I looked for a crystal among 14 crystals of space group I4/mmm with a transverse speed of sound of 3.18 km/s, give or take 0.05 km/s. Each candidate was calculated in turn with MACE-MPA-0 in MACE 0.3.16. From earlier calculations I have the mean nearest-neighbour distance for every candidate:

```
candidate    mean nearest-neighbour distance (Å)
Y2CuO4                                    2.1272
ZrNb2CN2                                  2.2278
Y2Al5In                                   3.0606
Co8Pt                                     2.4615
Sr4As2O                                   2.7484
Sr4Sb2O                                   2.8616
Ba2Hf2S5O                                 2.5442
CsV2P2                                    2.6492
V4Pd5                                     2.6849
TaNb5Co4Cu2                               2.6760
Ni2Pd                                     2.5233
LiNi8                                     2.4702
Zr2HfN3                                   2.2586
Sr4Bi2O                                   2.8970
```

For crystals of space group I4/mmm, earlier results point to a pattern: a larger mean nearest-neighbour distance usually comes with a lower transverse speed of sound. That is what I went by here.

First candidate: Zr2HfN3, with 3.71 km/s.

To bring the value down I chose Ba2Hf2S5O, with a larger mean nearest-neighbour distance (2.5442 Å). It gives 2.66 km/s.

Linear estimate: mean nearest-neighbour distance of about 2.4028 Å. Nearest candidate left: Co8Pt (2.4615 Å), result 3.22 km/s.

This crystal is the match, and the search is finished after three runs.